How to pick, from crystals of space group R3m, a crystal with a chosen Young's modulus

The task is to pick, from 12 crystals of space group R3m, the one whose Young's modulus is 71.23 GPa within 10.00 GPa. We work through the candidates one by one, using MACE-MPA-0 in MACE.

Here is the mean nearest-neighbour distance for each candidate, as found in earlier calculations.

| candidate | mean nearest-neighbour distance (Å) |
|---|---|
| Y2Sc2GaN5 | 2.295 |
| CoNiSi2Sb2 | 2.523 |
| LuTlSeS | 2.870 |
| AlGa4N5 | 1.944 |
| TaCoSi2Ge2 | 2.383 |
| MgSnAsP | 2.523 |
| YSc2AlN4 | 2.225 |
| Mg2Zn5O7 | 1.999 |
| Al7GaCu4 | 2.503 |
| YSc2Al2N5 | 2.181 |
| Mg6CdTe5Se2 | 2.729 |
| MgGa2O4 | 1.955 |

Among crystals of space group R3m, earlier results show that the Young's modulus is mostly lower when the mean nearest-neighbour distance is larger. This guides our choice of candidate. Starting with TaCoSi2Ge2, we get a Young's modulus of 147.84 GPa. To bring the value down toward the target, we try CoNiSi2Sb2, with a larger mean nearest-neighbour distance of 2.523 Å. The result is 71.16 GPa. This is within the tolerance of the target, so this crystal is the one we were looking for.